The question is which of 10 crystals of three elements reaches a minimum direct gap of 1.095 eV, with a tolerance of 0.100 eV. Candidates are calculated individually with MS2 in VASP. The crystal structures were relaxed with PBE before these calculations. For each candidate, the mean atomic mass is available in advance:

```
candidate,mean atomic mass (u)
NaAuF4 (I4/mcm),49.33
NaBiTe2 (P3m1),121.79
Ga4AsP3 (Cm),55.84
Y2InN3 (Immm),55.78
Hf3TiO8 (C2/m),59.28
Cd7SeS6 (R3m),75.59
LuYO3 (P6_3/mmc),62.37
Si3Ge3N8 (Pm),29.59
K4Br3Cl (Pm-3m),53.94
BaZrO3 (cubic perovskite),55.31
```

The candidates are crystals of three elements. For such crystals of three elements, earlier results link a higher mean atomic mass with a smaller minimum direct gap in most cases. The choice relies on this link. Starting with LuYO3, the result is 3.537 eV. Above target. Next is NaBiTe2, chosen for its higher mean atomic mass (121.79 u), with the result 1.075 eV. This crystal meets the target, which ends the search.